We want to find the pressure at which ZnSe (wurtzite) has a minimum optical phonon frequency of 44.14 cm⁻¹, to within 0.50 cm⁻¹. The calculations use PBEsol in VASP. Calculations can be done at 0, 1, 2, 3 and 4 GPa and at no other settings.

The first run, at 2 GPa, gives 45.78 cm⁻¹. That is too high, and one run cannot tell us which way to go, so we try 0 GPa next. It gives 53.27 cm⁻¹. Wrong direction. Going to the other side, at 3 GPa, we get 43.97 cm⁻¹. This is within the tolerance, and no further runs are needed. Between the runs, interpolation suggests 44.14 cm⁻¹ is reached precisely at about 2.91 GPa.